The aim is to find, among 9 crystals that contain caesium, one whose formation energy is −2.28 eV/atom within 0.04 eV/atom. Candidates are done one at a time, with LDA in Quantum ESPRESSO.

The mean nearest-neighbour distance of each candidate is known from earlier calculations. The table lists it.

```
candidate           structure  mean nearest-neighbour distance (Å)
CsNbO3       cubic perovskite                               2.2015
Cs2NaScF6               Fm-3m                               2.2377
Cs2Ga2Br3F3               R3m                               2.4281
Cs2Al2Br3F3               R3m                               2.4193
CsLiPb2Cl6             P4/mmm                               2.9676
Cs2Tl2Br3F3               R3m                               2.5814
Cs2In2Br3F3               R3m                               2.5242
CsLaO2                   P4mm                               2.4087
CsKMoF6                 F-43m                               2.1743
```

Earlier results on crystals that contain caesium give a trend. Where the mean nearest-neighbour distance is larger, the formation energy is mostly higher. The choice of candidate follows it. The first candidate is Cs2In2Br3F3. Its formation energy comes out at −2.06 eV/atom. The value is too high. So the next pick is Cs2Ga2Br3F3, whose mean nearest-neighbour distance is smaller, at 2.4281 Å. It gives −2.04 eV/atom. Cs2Ga2Br3F3 moved the result the wrong way despite its mean nearest-neighbour distance. The mean nearest-neighbour distance does not decide everything. The search continues. As the last result is too high, we move to CsLaO2, whose mean nearest-neighbour distance is smaller at 2.4087 Å, and obtain −2.53 eV/atom. That is too low. The next candidate has a larger mean nearest-neighbour distance. It is Cs2Al2Br3F3, at 2.4193 Å, and it gives −2.27 eV/atom. Its value meets the target of −2.28 eV/atom. This is the crystal that was looked for.